Search over number of layers for a set electron affinity of ZrSe2 (CdI2 type)

Question: at which number of layers does the electron affinity of ZrSe2 (CdI2 type) reach 5.30 eV, within 0.01 eV? Calculations with PBE+D3(BJ) in VASP are used to find out. Runs can be done only at 1, 2, 3 and 5 layers.

Run 1, at 2 layers, yields 5.22 eV. Since the value is too low and the trend is unknown, a test run follows at 3 layers: 5.26 eV. Moving further in the same direction, to 5 layers, gives 5.30 eV. This meets the target of 5.30 eV. Search ends.

For reference, here is the full list of runs so far, oldest first.

<table>
<tr><th>layers</th><th>electron affinity (eV)</th></tr>
<tr><td>2</td><td>5.22</td></tr>
<tr><td>3</td><td>5.26</td></tr>
<tr><td>5</td><td>5.30</td></tr>
</table>